**Finding the thickness of a film with (010) faces that gives TiVWN3 (Amm2) its wanted mean nearest-neighbour distance**

For TiVWN3 (Amm2), we search for the thickness of a film with (010) faces that yields a mean nearest-neighbour distance of 2.055 Å within 0.002 Å, running PBE calculations in Quantum ESPRESSO 7.5. We restrict the runs to 4.3, 5.7, 7.1 and 8.5 Å, and no intermediate settings are computed.

The search starts at 4.3 Å, where the result is 2.018 Å. With the first run at the edge of the range and its value too low, every remaining candidate lies on one side. The search turns to 7.1 Å and obtains 2.048 Å. Still short of the target after a step in the right direction, the search proceeds to 8.5 Å and finds 2.056 Å. This meets the target of 2.055 Å within the tolerance, so no further runs are needed.

The following table collects each run in turn, from first to last.

| thickness (Å) | mean nearest-neighbour distance (Å) |
|---|---|
| 4.3 | 2.018 |
| 7.1 | 2.048 |
| 8.5 | 2.056 |